# CdS (zinc blende): adjusting biaxial strain in the (110) plane to reach a chosen mean nearest-neighbour distance

We look for the biaxial strain in the (110) plane that gives CdS (zinc blende) a mean nearest-neighbour distance of 2.5507 Å, to within 0.0008 Å, using PBE in GPAW. We can run the calculations only at -1.5, -1, -0.5 and 0 %.

The run at 0 % gives 2.5617 Å. So far the value is too high, and stretching a crystal usually moves its atoms apart. This points to -1 % as the next setting. It gives 2.5506 Å. That is within the tolerance. The search takes two runs in total.